## Matching a given band gap among crystals that contain sulfur

Which of 9 crystals that contain sulfur has a band gap of 0.9 eV, within 0.1 eV? To answer this, the band gap is computed for each candidate in turn, with LDA in the unnamed code.

Known values of the mean atomic mass for all candidates are given in the table.

| candidate | structure | mean atomic mass (u) |
|---|---|---|
| LaS | rock salt | 85.48 |
| K2S | antifluorite | 36.75 |
| Li2S | antifluorite | 15.31 |
| Cs2S | Pnma | 99.29 |
| KCSN | Pbcm | 24.29 |
| In2S3 | I4_1/amd | 65.16 |
| La2S3 | Pnma | 74.80 |
| ZnS | R3m | 48.72 |
| MnS | rock salt | 43.50 |

In selecting candidates, use was made of the observation that crystals that contain sulfur with a higher mean atomic mass mostly have a smaller band gap, according to earlier results.

For the first candidate, ZnS, the band gap comes out as 2.1 eV. Since the result is too high, La2S3 is chosen next for its higher mean atomic mass of 74.80 u. Its calculated value is 0.7 eV. From the last two results, a linear estimate gives a mean atomic mass of roughly 71.07 u. The nearest remaining candidate, In2S3, has 65.16 u and gives 0.9 eV. This crystal is therefore the one sought.